This section looks for an effective electron mass of 0.08 mₑ, within 0.02 mₑ, among 11 crystals of space group C2 that contain sulfur. We compute the effective electron mass of each candidate separately, with r2SCAN+D3(BJ)-ATM in the unnamed code. Earlier calculations give the band gap of each candidate. The table lists these values.

| candidate | band gap (eV) |
|---|---|
| In2Ag2SeS3 | 0.74 |
| In2Au2SeS3 | 1.67 |
| P4S3O3 | 2.31 |
| Ga2Cu2SeS3 | 1.13 |
| Ga2Cu2Se3S | 0.79 |
| As4S3O3 | 2.44 |
| Bi4S3O3 | 1.25 |
| Ga4Cu2P2SeS3 | 0.77 |
| Ga4Cu2P2Se3S | 0.68 |
| Li2In2SeS3 | 2.53 |
| In2Cu2SeS3 | 0.32 |

Earlier results for crystals of space group C2 that contain sulfur show that those with a larger band gap mostly have a larger effective electron mass. This guides the choice of candidate.

1. The first candidate is Ga2Cu2SeS3. Its effective electron mass comes out at 0.15 mₑ.
2. The result is too high. We turn to a smaller band gap and choose Ga4Cu2P2SeS3 (0.77 eV). It yields 0.17 mₑ.
3. The result for Ga4Cu2P2SeS3 moved away from the target. This goes against the rule of thumb. So the band gap is not all that counts. The search goes on. Since the result is too high, In2Cu2SeS3 comes next. Its band gap of 0.32 eV is smaller. The calculation gives 0.07 mₑ.

This crystal meets the target of 0.08 mₑ. No more candidates need testing.